## Adjustment of biaxial strain in the (0001) plane to a target Fermi velocity in TaNbC2 (R-3m)

This section determines, by calculation with PBE in FLEUR, the biaxial strain in the (0001) plane that gives TaNbC2 (R-3m) a Fermi velocity of 7.492 ×10⁵ m/s to within 0.010 ×10⁵ m/s. The geometries on which these values rest were obtained by relaxation with LDA. At settings other than 0, +0.75, +1.5 and +2.25 %, no runs could be done.

At 0 %, the first calculation yields 7.715 ×10⁵ m/s. Since the search began at an end of the range and the result there is too high, only one side of the range is left to examine. The calculation at +0.75 % gives 7.592 ×10⁵ m/s. Drawing a straight line through the two most recent results gives an estimate of about +1.36 %. At the nearest available setting, +1.5 %, the value is 7.488 ×10⁵ m/s. This result is close enough to the target of 7.492 ×10⁵ m/s, so the search stops here, after three runs in total.